**Exercise: the biaxial strain in its plane that gives GeS (single layer) a chosen band gap**

At what biaxial strain in its plane is the band gap of GeS (single layer) equal to 1.561 eV, within 0.010 eV? We answer with LDA runs in PySCF. Structures: relaxed with r2SCAN before the calculations reported here. The available settings are limited to -2.4, -1.2, 0, +1.2 and +2.4 %.

We begin at 0 % and obtain 1.626 eV. This is too high, and one run cannot show which way to go, so a second run is made at −1.2 %. It gives 1.558 eV. This lies within the tolerance, so the search ends after two runs.